The task is to find out at which share of Al replaced by Ga the lattice parameter a of AlAs (zinc blende) equals 5.7330 Å, within 0.0010 Å, using calculations with MACE-MPA-0 in MACE 0.3.16. We can only run the calculations at the following settings: 0, 25, 50, 75 and 100 %. Values in between are not available.

For a start, we try 75 %, which gives 5.7365 Å. We are above the target, and one run is not enough to know the direction. So the next run is at 25 %, and it gives 5.7275 Å. A linear estimate based on the last two runs points to about 56 %. At 50 %, the nearest available setting, the result is 5.7332 Å. We have hit the target of 5.7330 Å closely enough, so no more runs are needed. In total the search took three runs.

The runs described so far are gathered in the table below, from first to last.

```
share replaced (%)   a (Å)
75                  5.7365
25                  5.7275
50                  5.7332
```